We asked at which pressure the maximum zone-centre phonon frequency without LO shift of TaNbP2 (P-6m2) reaches 446.73 cm⁻¹, to within 3.00 cm⁻¹, and answered this with PET-OMAD-S calculations in UPET. The setting can take only the values 0, 4, 8 and 16 GPa, and no other values were available for the calculations.

Starting at 0 GPa, we obtain 394.25 cm⁻¹. Because the first run was made at an extreme setting and its value came out too low, the search can move in one direction only. With 4 GPa, the result is 408.56 cm⁻¹. Fitting a straight line to the last two points gives an estimate of about 14.7 GPa. The next run is at the nearest available setting, 16 GPa, and gives 448.38 cm⁻¹. The result falls within the tolerance, which completes the search after three runs.